### Selecting from crystals that contain zinc by mean nearest-neighbour distance

Aim: among 15 crystals that contain zinc, find one with a mean nearest-neighbour distance of 3.08 Å, within 0.02 Å. Candidates are calculated one by one with PBE+D4 in CP2K 2026.2. The table gives the known mean atomic mass of each candidate.

```
candidate,structure,mean atomic mass (u)
Mg4Zn3CdTe8,R3m,89.2
Zn2CdSe3,I-4m2,80.0
MgZnH4O4,P2/m,15.8
CdZnS2,R3m,60.5
ZnIn2Se4,I-42m,87.3
ZnHg3,Fm-3m,166.8
ZnCdSeS,P3m1,72.2
MgZnTe2,R3m,86.2
ZnCu,R-3m,64.5
MgZnSe2,Cm,61.9
Zn4Se3O,P-43m,64.3
Zn4CdTe5,I-4m2,101.2
Zn4S3O,P-43m,46.7
Zn3CdS4,Amm2,54.6
Zn2TeS,P-4m2,72.6
```

Guide for the search: in crystals that contain zinc, earlier results pair a higher mean atomic mass mostly with a larger mean nearest-neighbour distance.

First run on MgZnH4O4: 1.21 Å. Since the value is below the target, ZnHg3 follows, with its higher mean atomic mass of 166.8 u. It gives 3.09 Å. This crystal meets the target within tolerance, found after two runs. End of search.